The question here is which share of Br replaced by I gives K2PtBr4 (P4/mmm) a formation energy of −1.2987 eV/atom, within 0.0100 eV/atom. We calculate the formation energy with MACE-MPA-0+D3(BJ), using MACE 0.3.16. We can only run the calculations at 0, 25, 50, 75 and 100 %.

We begin with a run at 0 %, which gives −1.3519 eV/atom. I start at one end of the range, and the result falls short. This leaves settings on one side only. With 50 %, the value becomes −1.2557 eV/atom. A straight line through the last two runs reaches the target at about 28 %. The nearest available setting is 25 %, which gives −1.3030 eV/atom. Since the value is within the tolerance, the search ends.